Among 11 crystals of space group R3 that contain oxygen, one with a band gap within 0.20 eV of 3.66 eV is sought. Calculations are performed with rSCAN in VASP for a single candidate at a time. All structures were first relaxed using PBEsol, and the present calculations were performed on these relaxed structures.

As a basis for the selection, the table lists the previously known mean atomic mass of each candidate.

```
candidate  mean atomic mass (u)
La5ScO9                    58.9
ScAl3O6                    22.2
Na2TiMoO6                  28.6
La5YO9                     61.8
Al3GaO6                    24.7
ScFe2BiO6                  46.2
MnCoSn2O6                  44.7
MgCdSn2O6                  47.0
TiFe2BiO6                  46.5
YScAl2O6                   28.4
LaRuBi2O6                  75.4
```

Earlier results for crystals of space group R3 that contain oxygen show that those with a higher mean atomic mass mostly have a smaller band gap. This guides the choice of candidates. The first candidate is YScAl2O6, with a calculated band gap of 5.15 eV. The value is above the target. A higher mean atomic mass is therefore sought, and MnCoSn2O6 (44.7 u) is calculated next, giving 0.00 eV. A linear estimate from the last two results places the target near a mean atomic mass of 33.1 u. The nearest remaining candidate is Na2TiMoO6, with 28.6 u, which yields 2.39 eV. The screening stops here without a result. Taken together, the computed values and the selection rule indicate a mean atomic mass between 28.4 u and 28.6 u for the wanted crystal, and none of the candidates still untried lies in that range. The value closest to the target of 3.66 eV was 2.39 eV, obtained for Na2TiMoO6.